The aim of this search is to find the biaxial strain in the (111) plane at which the density of SrH2 (fluorite) reaches 2.966 g/cm³, within 0.010 g/cm³. Each setting is checked by a calculation with PBE in VASP. Runs are possible only at the following settings: -2.4, -1.2, 0, +1.2 and +2.4 %.

The initial run is made at 0 % and returns 2.938 g/cm³.

The value obtained so far is too low. Because stretching a crystal usually lowers its density, the search moves to -1.2 %, which gives 2.990 g/cm³.

The settings -1.2 % and 0 % are neighbours among those available, and the target of 2.966 g/cm³ lies between their results, yet neither result falls within the tolerance. The closest is -1.2 %, with 2.990 g/cm³. A straight line between the two results reaches the target at about -0.6 %.